Which of 12 crystals of space group R-3m that contain nickel has a density of states near the Fermi level of 0.33 states/eV per atom, within 0.05 states/eV per atom? We calculated the density of states near the Fermi level with PBE in FLEUR, one candidate at a time. The structures used here had been relaxed with PBEsol. The mean atomic mass of each candidate is known and given in the table.

```
candidate	mean atomic mass (u)
Ni2PtRu	103.38
AlNi	42.84
NbNi	75.80
Ni3Sn2S2	68.23
MnNi2Pt	91.85
NiRh	80.80
Fe2CoNi	57.33
FeNi3	57.98
CrNi3	57.02
Fe3Ni4Pt	74.67
Al3Ni	34.91
NiIr	125.46
```

We guided the choice by a trend seen in earlier results for crystals of space group R-3m that contain nickel. Those with a higher mean atomic mass mostly show a higher density of states near the Fermi level.

The first calculation, for NbNi, gives 1.02 states/eV per atom. The result exceeds the target. AlNi, with its lower mean atomic mass of 42.84 u, gives 0.39 states/eV per atom. The linear estimate for the mean atomic mass is 39.70 u. Among those left, Al3Ni is closest, at 34.91 u. Its value is 0.31 states/eV per atom. The result is within the tolerance, so the search ends with this crystal after three runs.